**Screening crystals of space group P3m1 for a wanted effective hole mass**

The task is to find, among 14 crystals of space group P3m1, a crystal with an effective hole mass of 0.72 mₑ, to within 0.02 mₑ, calculating one candidate at a time with PW91 in GPAW. The geometries used here come from an earlier relaxation with PBE. To start with, this is the band gap of each candidate from earlier calculations:

```
candidate	band gap (eV)
HgPbS2	0.6
AlInB2N4	0.6
Si5SnC6	0.8
AlGa5In2N8	0.6
K2Pb2SbP	0.3
Al6AsP5	1.6
Si7SnC8	0.9
Zn5Hg3S8	0.5
CuAgBr2	0.4
Mg2Zn3Hg3S8	0.4
Cd8TeSe7	0.4
MgZn2Hg3S6	0.3
Al5Ga2BN8	3.0
Pb8Te3Se4S	1.0
```

What guides the choice is a trend in earlier results for crystals of space group P3m1: where the band gap is larger, the effective hole mass is mostly larger too.

The first calculation is for K2Pb2SbP, and the result is 0.24 mₑ.

The value is too low. The next choice is therefore Al6AsP5, which has a larger band gap of 1.6 eV, and its result is 0.39 mₑ.

Since that is too low, Al5Ga2BN8, with a larger band gap of 3.0 eV, is next. Result: 0.72 mₑ.

That settles it: this crystal is the one we were looking for.